## Biaxial strain in the (0001) plane as a means of setting the minimum direct gap of TiSi6C7 (R3m)

This section determines the biaxial strain in the (0001) plane at which TiSi6C7 (R3m) attains a minimum direct gap of 1.47 eV, within 0.01 eV, using PBEsol calculations carried out in Quantum ESPRESSO 7.5. Calculations are available at -1.5, -0.75, 0, +0.75 and +1.5 % and at no other settings.

At 0 %, the starting point, the result is 1.41 eV. The value falls short of the target, but one run alone does not reveal which way the setting should change. A second run at +1.5 % gives 1.47 eV. Since this falls within the tolerance, the search is complete.